This search looks for a minimum direct gap of 3.4 eV, within 0.1 eV, among 10 crystals that contain potassium, calculating one candidate at a time with HSE06@PBE in GPAW. Before these calculations, all structures had been relaxed with r2SCAN.

The table lists the known mean atomic mass of each candidate.

| candidate | structure | mean atomic mass (u) |
|---|---|---|
| K2S | antifluorite | 37 |
| KLaZr2O6 | Amm2 | 46 |
| KLaZr2O6 | I-42m | 46 |
| K3SbSe4 | R3c | 69 |
| KInBr2 | P-3m1 | 78 |
| K2PdH4 | I4/mmm | 27 |
| KBrO3 | R3m | 33 |
| Cs2KSbI6 | Fm-3m | 119 |
| KClO3 | R3m | 25 |
| KPbCl3 | cubic perovskite | 71 |

For crystals that contain potassium, earlier results show mean atomic mass and minimum direct gap mostly moving in opposite directions. A higher mean atomic mass therefore points to a smaller minimum direct gap.

For KClO3, the first candidate, the minimum direct gap comes out as 6.7 eV. Above the target. Next is KInBr2, whose mean atomic mass is higher at 78 u, giving 3.5 eV. That matches the target of 3.4 eV, so this is the crystal sought. The search ends after two runs.